## Finding the biaxial strain in the (0001) plane for a target density in AlGaCu2O4 (P-3m1)

For AlGaCu2O4 (P-3m1), the biaxial strain in the (0001) plane is varied until the density reaches 5.78 g/cm³, within 0.01 g/cm³. Each value comes from MACE-MPA-0 in MACE. Runs are restricted to -3, -2, -1 and 0 %, and no other settings can be requested.

At 0 %, the calculation gives 5.50 g/cm³.

So far the result is too low. It is known that stretching a crystal usually lowers its density, so −1 % is the next setting to try. It gives 5.59 g/cm³.

A straight line through the last two runs reaches the target at about −3.1 %. The nearest available setting is −3 %, which gives 5.77 g/cm³.

This matches the target of 5.78 g/cm³ within tolerance. The search stops after three runs.